Finding the biaxial strain in the (010) plane at which Sb4Se3S3 (Pmn2_1) reaches a target volume per atom

The aim is to find the biaxial strain in the (010) plane at which Sb4Se3S3 (Pmn2_1) has a volume per atom of 25.805 Å³, to within 0.020 Å³. I use PET-MAD-S 1.6+D3(BJ) in UPET. Runs are available at -2.4, -1.6, -0.8 and 0 % and at no other settings.

At 0 %, the result is 26.269 Å³. The value so far is too high. Since stretching a crystal usually gives it more volume, I moved to -0.8 %, which gives 26.090 Å³. The linear estimate from the last two runs is about -2.07 %. I run the closest setting, -2.4 %, and get 25.795 Å³. This meets the target within the tolerance, which ends the search after three runs.